Candidates: 10 crystals of three elements. Target: a minimum direct gap of 0.77 eV, within 0.10 eV. Method TM, code VASP 6.6.1, one candidate per run. Geometries were taken from a prior relaxation with HSE06+D3. For all candidates, the mean atomic mass is known beforehand:

| candidate | mean atomic mass (u) |
|---|---|
| AlIn2Se3 (P1) | 82 |
| Bi2Te2Se (R-3m) | 150 |
| Cu2GeCl6 (R-3) | 46 |
| ZrCu2Cl6 (R-3) | 48 |
| Ca2Al2Se5 (P-3m1) | 59 |
| CSO (R3m) | 20 |
| InGeTe3 (R-3) | 114 |
| Al2Cd2Se5 (P-3m1) | 75 |
| Cu2SnCl6 (R-3) | 51 |
| CdH6C2 (P2_1/c) | 16 |

Trend from earlier results, limited to crystals of three elements: higher mean atomic mass, mostly smaller minimum direct gap. Candidates are picked accordingly.

Starting with Cu2SnCl6 gives a minimum direct gap of 0.95 eV. Too high. The next choice is Ca2Al2Se5, whose mean atomic mass is higher at 59 u. It yields 1.11 eV. The result for Ca2Al2Se5 lies further from the target, although the mean atomic mass suggested otherwise. The search continues with this in mind. Since the value is above the target, a candidate with a higher mean atomic mass follows: Al2Cd2Se5, at 75 u. Result: 0.82 eV. It matches the target of 0.77 eV. Search complete after three runs.